Task: tune the share of N replaced by As until GaAlN2 (P3m1) has a mean nearest-neighbour distance of 1.957 Å, within 0.020 Å. All runs are PBEsol in VASP. The available settings are limited to 0, 33.3, 50, 83.3 and 100 %, and the answer must be sought among these.

The first run, at 33.3 %, gives 2.016 Å. That is too high, and one run doesn't show which way to go, so we tried 50 % next. It gives 2.066 Å. The linear estimate says about 14 %. We ran the nearest available setting, 0 %, and got 1.909 Å. Neither 0 % nor 33.3 % gets within the tolerance of the target, although 1.957 Å lies between their results and the two settings are neighbours. The nearer one is 0 %, with 1.909 Å. A straight line through both results crosses 1.957 Å at about 15 %.